**The mean nearest-neighbour distance of TiTaWN3 (Pm) as a function of pressure**

For TiTaWN3 (Pm), we seek the pressure giving a mean nearest-neighbour distance of 2.154 Å, with a tolerance of 0.001 Å, from r2SCAN calculations carried out in VASP. Calculations are available only at 0, 1.5, 3 and 4.5 GPa.

At 1.5 GPa, the first calculation yields 2.159 Å. The value so far is too high. Since pressure usually brings the atoms closer together, the next run used 4.5 GPa, which gave 2.153 Å. With this, the search for 2.154 Å is complete after two runs.